# BaYFeCuO5 (P4mm): finding the strain along [001] under uniaxial stress for a given maximum atomic spin moment

Problem: at which strain along [001] under uniaxial stress does the maximum atomic spin moment of BaYFeCuO5 (P4mm) reach 3.153 μB, to within 0.005 μB? This is answered by calculations with revPBE in Quantum ESPRESSO 7.5. The crystal structures had previously been relaxed with LDA. Restrict the search to -1.5, 0, +1.5 and +3 %, since these are the only settings at which runs can be carried out.

Starting at 0 %, the calculation gives 3.094 μB.
This is too low, and one run does not show which way to go, so a second run is made at -1.5 %. It gives 3.060 μB.
A straight line through the two latest results meets the target near +2.6 %, so the next run is at +3 %: 3.155 μB.
That lies within the tolerance, and the search is complete after three runs.